Using LDA in GPAW, we searched for the pressure giving a band gap of 1.20 eV for ZnCd2S3 (Imm2), to within 0.01 eV. Before these calculations, the crystal structures were relaxed with PBE. The search was limited to the settings for which runs were possible, namely 0, 1.5, 3 and 6 GPa.

At 0 GPa, the first result was 0.98 eV. Because the first run, at an extreme setting, already gave a value that was too low, the search could only move in one direction. 3 GPa came next and gave 1.10 eV. From a straight line through the last two points, the target lay at about 5.5 GPa. The run at 6 GPa, the nearest setting, gave 1.20 eV. This was within the tolerance, and the search ended after three runs.